The aim is to find, among 13 crystals of three elements, a crystal whose volume per atom is 19.8 Å³ to within 0.7 Å³. Candidates were calculated one after another using PET-OMat-S+D3(BJ) in UPET.

The following table gives the previously known mean atomic mass for every candidate.

| candidate | mean atomic mass (u) |
|---|---|
| GaB2As3 (P3m1) | 53 |
| AlInAs2 (R3m) | 73 |
| BaSbBr (Fdd2) | 113 |
| Zr3HfO8 (Pmm2) | 48 |
| ScTaCl8 (P2) | 51 |
| ZrHf2Se6 (P-3m1) | 102 |
| TaGaCl8 (P2) | 53 |
| BaTiO3 (P4mm) | 47 |
| LiAlCl4 (P-4m2) | 29 |
| GaAlSb2 (R3m) | 85 |
| Sc5InN6 (P4/mmm) | 35 |
| HfSiC2 (P3m1) | 58 |
| Hg6TeS5 (C2) | 124 |

In earlier results for crystals of three elements, crystals with a higher mean atomic mass have mostly shown a larger volume per atom. This observation is used to choose among the candidates.

The first candidate is ScTaCl8, whose volume per atom comes out as 26.4 Å³. The next candidate is LiAlCl4, selected for its lower mean atomic mass of 29 u, since the previous value was too high. Its result is 19.5 Å³. This crystal meets the target within the tolerance and is the one sought.